Progress report: searching crystals that contain copper for a chosen minimum direct gap

The question is which of 14 crystals that contain copper has a minimum direct gap of 2.543 eV, within 0.090 eV. We calculate the minimum direct gap with LDA in Quantum ESPRESSO, one candidate at a time. We did not relax the structures with the same method. They had been relaxed with PBEsol before these calculations.

The mean atomic mass is already known for each candidate and is listed in the table below.

```
candidate	mean atomic mass (u)
AlCuO2 (P6_3/mmc)	30.63
CuScO2 (P6_3/mmc)	35.12
InCuO2 (P6_3/mmc)	52.59
NaLi2CuO2 (I4mm)	22.07
CuBr (P6_3/mmc)	71.72
GaCuO2 (P6_3/mmc)	41.32
Rb6CuAuO2 (P-6m2)	80.53
GaInCu2S4 (I-4)	54.98
Cu3SbS3 (R3c)	58.37
ZnCu2SiS4 (I-4)	43.60
Cs6CuAuO2 (P-6m2)	109.00
YGaCu2S4 (I-4)	51.75
Li2CuAgS2 (P-6m2)	41.57
CuBr (zinc blende)	71.72
```

Within crystals that contain copper, earlier results link a higher mean atomic mass to a smaller minimum direct gap in most cases. This relation shapes the choice of candidates.

1. The search begins with Cs6CuAuO2, with a minimum direct gap of 1.498 eV.
2. That is too low, so the next candidate should have a lower mean atomic mass. We chose Rb6CuAuO2, whose mean atomic mass is 80.53 u, and it gives 1.053 eV.
3. This is a step away from the target. Rb6CuAuO2 does not follow the rule of thumb, so the mean atomic mass cannot be the whole story. Since the value is too low, we picked GaCuO2, which has a lower mean atomic mass of 41.32 u. The result is 1.714 eV.
4. The result is below the target, which points to a crystal with a lower mean atomic mass. Next is AlCuO2 (30.63 u), giving 2.496 eV.

This is within the tolerance, so this crystal is the one sought.